Selection of a crystal with a chosen density from crystals of space group Cm

The goal is a crystal with a density of 3.33 g/cm³, within 0.10 g/cm³, from among 13 crystals of space group Cm. Each candidate is computed separately using r2SCAN in VASP 6.6.1. Known values of mean atomic mass for the candidates are listed below.

| candidate | mean atomic mass (u) |
|---|---|
| Hg6Se5S | 136 |
| Sn2Bi2Se5 | 117 |
| Ge4Te3Se | 94 |
| TaNb2CO2 | 68 |
| MgZn2O3 | 34 |
| Ge2Bi2Te4S | 123 |
| Ga2B3P2N3 | 28 |
| Al5NiCu | 37 |
| VSb3N5 | 54 |
| Cd4HgTeSe4 | 109 |
| Sc2AlB5N8 | 18 |
| LaSc3Bi2O9 | 56 |
| Cd5HgTe6 | 127 |

Previous results for crystals of space group Cm relate the two properties. Those with a higher mean atomic mass mostly have a higher density, and this directs the choice.

Starting with Cd5HgTe6, the result is 5.99 g/cm³.

The value lies above the target. Next comes LaSc3Bi2O9, which has a lower mean atomic mass, namely 56 u, and gives 6.72 g/cm³.

The result for LaSc3Bi2O9 moved away from the target, against the rule of thumb. The mean atomic mass is evidently not all that counts. The search continues. Since the value is too high, the search moves to a lower mean atomic mass. Ga2B3P2N3, with 28 u, gives 4.44 g/cm³.

The result exceeds the target. The next candidate should have a lower mean atomic mass, and Sc2AlB5N8, at 18 u, is chosen. It yields 3.30 g/cm³.

This crystal is the one sought, and the search ends.